Using PBE0@PBE in GPAW, candidates among 11 films with (001) faces that contain oxygen are calculated one by one until one has an electron affinity within 0.05 eV of 3.63 eV. All structures come from an earlier relaxation with PBEsol, a different method. Earlier calculations give the following values of band gap for the candidates.

| candidate | crystal structure | film | band gap (eV) |
|---|---|---|---|
| YNbO4(001) | P2/c | 7.9 Å | 6.329 |
| ZnO(001) | rock salt | 8.5 Å | 3.289 |
| Al2O3(001) | C2/m | 21.9 Å | 5.368 |
| Si5Se2O8(001) | – | 9 Å, Se at the surface | 4.333 |
| ZrO2(001) | P2_1/c | 5.2 Å | 6.604 |
| ZrGeO4(001) | – | 10 Å, O at the surface | 6.622 |
| SiGeO4(001) | P2_1/c | 4.7 Å | 7.027 |
| LiNbO3(001) | C2/c | 19.6 Å | 5.186 |
| LaSbO4(001) | Pbcn | 7.7 Å | 4.654 |
| ZrGeSO3(001) | – | 10 Å, S at the surface | 3.042 |
| Al2Ge2O7(001) | C2/c | 9.1 Å | 6.136 |

Among films with (001) faces that contain oxygen, a larger band gap has mostly gone with a smaller electron affinity in earlier results, so the search uses this as a guide.

1. The first candidate is ZrGeSO3(001), with an electron affinity of 3.91 eV.
2. That is too high, so a crystal with a larger band gap comes next: Si5Se2O8(001), with a band gap of 4.333 eV. It gives 3.29 eV.
3. Drawing a straight line through the last two results gives a band gap of about 3.625 eV for the target. Next, then, is ZnO(001) (3.289 eV), with 3.64 eV.

Here the crystal meets the target of 3.63 eV, and no further candidates need checking.